Which of 15 crystals that contain indium has a minimum direct gap of 0.708 eV, within 0.100 eV? The minimum direct gap is calculated with HSEsol in VASP, one candidate at a time. Before these calculations, all structures had been relaxed with PBEsol.

The mean atomic mass of each candidate is already known:

| candidate | mean atomic mass (u) |
|---|---|
| AlGaIn4Sb2As4 (P3m1) | 92 |
| Sc2GaInSe6 (R3) | 75 |
| ScInO3 (P6_3/mmc) | 42 |
| AlGaInAs3 (Imm2) | 73 |
| ScAlInN3 (P3m1) | 38 |
| AlIn3P4 (P3m1) | 62 |
| ScAl3In2N6 (P3m1) | 37 |
| In2O3 (R-3c) | 56 |
| YScInN3 (I4mm) | 48 |
| YSc3Ga3In2N9 (P31m) | 44 |
| Sc2AlInN4 (Cm) | 36 |
| GaInAsP (Pmm2) | 73 |
| NaInS2 (R-3m) | 50 |
| GaIn2BiO6 (R3) | 60 |
| GaInSb2 (R3m) | 107 |

The choice rests on earlier results for crystals that contain indium, in which a higher mean atomic mass mostly comes with a smaller minimum direct gap.

First up is YSc3Ga3In2N9, with a result of 3.192 eV. That is too high, so a crystal with a higher mean atomic mass comes next: AlGaIn4Sb2As4, with 92 u. It gives 0.428 eV. The value falls short, so the next candidate has a lower mean atomic mass: Sc2GaInSe6 (75 u), giving 1.234 eV. The results and the rule behind the search point to a mean atomic mass between 75 u and 92 u, and none of the untried candidates lies within that range. Of the crystals computed in three runs, AlGaIn4Sb2As4 came closest, at 0.428 eV.